This section searches 14 crystals with the rock-salt structure for one with a band gap of 7.211 eV, to within 0.400 eV. Candidates are calculated one at a time with GLLB-SC in GPAW. Structural relaxation had been carried out with PBEsol before the properties were calculated. The table below lists the candidates together with their mean atomic mass, which is already known.

| candidate | mean atomic mass (u) |
|---|---|
| CsF | 75.95 |
| SrO | 51.81 |
| MgO | 20.15 |
| BaTe | 132.47 |
| TlCl | 119.91 |
| KI | 83.00 |
| TlBr | 142.14 |
| CdS | 72.23 |
| LiBr | 43.42 |
| RbH | 43.24 |
| LiH | 3.97 |
| AlN | 20.49 |
| LiF | 12.97 |
| NaF | 20.99 |

The choice was guided by a trend seen in earlier results for crystals with the rock-salt structure, namely that a higher mean atomic mass mostly comes with a smaller band gap.

The first candidate is CdS, and its band gap comes out as 0.916 eV. The value falls short of the target, and the search therefore moves to a lower mean atomic mass. For LiF, with a mean atomic mass of 12.97 u, the result is 15.003 eV. By a linear estimate from the last two runs, the target lies at a mean atomic mass of about 45.75 u. The calculation for the nearest remaining candidate, LiBr with 43.42 u, gives 8.515 eV. A linear estimate from the two most recent results places the target near a mean atomic mass of 49.54 u. Among the crystals left, SrO, with 51.81 u, is closest and yields 6.945 eV. This crystal therefore meets the target of 7.211 eV, and no further candidates need to be examined.